### Adjusting the density of HfTaMoC3 (P-3m1) by varying the strain along [11-20] under uniaxial stress

The task is to find the strain along [11-20] under uniaxial stress at which HfTaMoC3 (P-3m1) has a density of 12.200 g/cm³, allowing a deviation of 0.007 g/cm³. To do so, we perform calculations with r2SCAN in VASP 6.6.1. In the present case, a calculation can be run at -2.25, -1.5, -0.75 and 0 % only.

At 0 %, the calculated value is 12.050 g/cm³. Our result is too low, and we use what is known to decide the next step. As stretching a crystal usually lowers its density, the appropriate setting is -0.75 %. With it we obtain 12.098 g/cm³. A straight line through the last two results reaches the target at about -2.34 %. The nearest available setting is -2.25 %, which gives 12.196 g/cm³. With this result the target is met within the tolerance. In total the search required three runs.